Selecting among crystals that contain arsenic by band gap

The search covers 13 crystals that contain arsenic for a band gap of 1.79 eV ± 0.05 eV. Each candidate is calculated separately with HSE06@PBE in GPAW 26.7.0. The calculations used structures previously relaxed with r2SCAN. Each candidate's mean atomic mass is known in advance:

```
candidate           mean atomic mass (u)
InAgAsCl (P3m1)                     83.3
Al6Sb3AsP2 (Cm)                     55.3
Al3Ga3SbAs3P2 (Cm)                  58.2
AlGa2As2P (Cm)                      57.9
AlGa2SbAs2 (Cm)                     73.0
AlInAsP (Pmm2)                      61.9
BeSiAs2 (I-42d)                     46.7
AlGaSbAs (P3m1)                     73.3
Mg2SiGeAs4 (I-4)                    56.1
Cs3RbAs4O8 (Pm)                     57.0
Al4GaSb4As (Cm)                     74.0
AlGa2Sb2As (Imm2)                   80.8
Al5SbAs3P (Cm)                      51.2
```

The choice is guided by earlier results for crystals that contain arsenic: where the mean atomic mass is higher, the band gap is mostly smaller.

The search starts with AlGa2Sb2As: band gap is 0.80 eV. The result is below target. Next is AlGa2SbAs2, with a lower mean atomic mass of 73.0 u, giving 1.25 eV. Estimating linearly, the target corresponds to a mean atomic mass of about 63.6 u. AlInAsP, at 61.9 u, is run next and gives 1.77 eV. That meets the target within the tolerance. This crystal is the one sought, and the search ends here.